## Lattice parameter b of Ge2AsP (single layer) as a function of share of Ge replaced by Si

The aim was to find the share of Ge replaced by Si at which the lattice parameter b of Ge2AsP (single layer) reached 21.836 Å, within 0.040 Å. This was answered with PET-OMat-S calculations in UPET. Runs were possible only at the following settings: 0, 16.7, 50, 83.3 and 100 %.

The run at 83.3 % came first and gave 21.085 Å.

The result fell short of the target, but a single run gave no direction. A second run at 100 % gave 20.971 Å.

This moved away from the target, so the search turned to the other side, at 16.7 %, which gave 21.613 Å.

The right way, but not far enough: a run at 0 %, further along, gave 21.860 Å.

This was within the tolerance, and the search ended after four runs.